Matching a wanted volume per atom among crystals of two elements

We have 11 crystals of two elements and want one with a volume per atom of 13.81 Å³, give or take 0.60 Å³. Each candidate gets its own PBE calculation in the unnamed code.

Below, each candidate appears with its known mean atomic mass.

| candidate | structure | mean atomic mass (u) |
|---|---|---|
| Sr2Br | Pmmn | 85.05 |
| InAs | zinc blende | 94.87 |
| CaC | P4/mmm | 26.04 |
| CdSe | Imm2 | 95.69 |
| ZnCu | P6_3/mmc | 64.46 |
| RhOs2 | cubic Laves | 161.12 |
| CuSn2 | P-6m2 | 100.32 |
| SiC | P3_221 | 20.05 |
| BaS | CsCl type | 84.70 |
| VSi2 | P4/nmm | 35.70 |
| ZrB2 | P4_2/nnm | 37.61 |

The search draws on a trend in earlier results for crystals of two elements. Those with a higher mean atomic mass mostly show a larger volume per atom.

1. For RhOs2, the first candidate, the calculation returns 15.52 Å³.
2. Since the value lies above the target, we choose CuSn2 for its lower mean atomic mass, 100.32 u. Its result is 22.43 Å³.
3. The value for CuSn2 moves the wrong way. Other factors besides the mean atomic mass are at work, so we keep searching. To bring the value down, we try ZnCu, with a mean atomic mass of 64.46 u, which is lower. It returns 13.70 Å³.

This is the crystal the search is after, found after three runs.